The target is a minimum direct gap of 0.65 eV, within 0.06 eV, among 12 crystals that contain gallium. The minimum direct gap is obtained for one candidate at a time from PBEsol calculations in Quantum ESPRESSO 7.5.

Values of the volume per atom, known from earlier calculations, are tabulated below for all candidates.

```
candidate,volume per atom (Å³)
GaAl3N4 (P-43m),10.71
Sc2GaInN4 (Cmmm),11.13
Ga6As5P (Cm),22.24
Ga2InB2N5 (I-4m2),9.57
Al2GaP3 (Imm2),20.33
Al2GaSb2As (I-4m2),26.69
AlGaIn2As4 (P-4m2),25.36
ScAl2Ga3P6 (P3m1),21.03
Y6ScGaN8 (C2/m),13.34
AlGa2AsP2 (C222_1),21.02
GaAlAs2 (Pmn2_1),22.79
GaCuO2 (R-3m),10.91
```

For crystals that contain gallium, earlier results indicate that the minimum direct gap is mostly smaller where the volume per atom is larger. The choice of the next candidate follows this.

For GaCuO2, the first candidate, the calculated minimum direct gap is 1.71 eV.

This is too high, so a crystal with a larger volume per atom is taken next: Al2GaP3, whose volume per atom is 20.33 Å³. It gives 1.78 eV.

Against the rule of thumb, Al2GaP3 lies further from the target than the previous candidate. The volume per atom alone therefore does not determine the result, and the search proceeds. Since the value is too high, a candidate with a larger volume per atom follows, namely Al2GaSb2As with 26.69 Å³. The calculation gives 0.39 eV.

A straight line through the last two results puts the target at a volume per atom of about 25.50 Å³. Of those left, AlGaIn2As4 comes nearest (25.36 Å³), and it gives 0.21 eV.

The value obtained for AlGaIn2As4 departs from the target rather than approaching it. This shows that the volume per atom is not the only relevant factor, and further candidates are considered. As the value falls short of the target, the next candidate is chosen with a smaller volume per atom. This is Ga6As5P (22.24 Å³), which yields 0.63 eV.

This identifies the crystal sought, after five runs.